We want the share of Ga replaced by Al that brings the entropy at 298 K of GaSb (zinc blende) to 37.48 J/(K·mol of atoms), give or take 0.30 J/(K·mol of atoms). Calculations with PET-OMAD-S, run in UPET, are used to find it. We can run at 0, 25, 50, 75 and 100 % and at no other settings.

We begin at 75 %, which gives 34.21 J/(K·mol of atoms).

That is too low, and one run does not show which way to go, so a second run is made at 25 %. It gives 37.63 J/(K·mol of atoms).

Inside the tolerance, so no further runs are needed. Two runs in all.

Exactly 37.48 J/(K·mol of atoms) would fall at about 27.2 %, interpolating between the runs.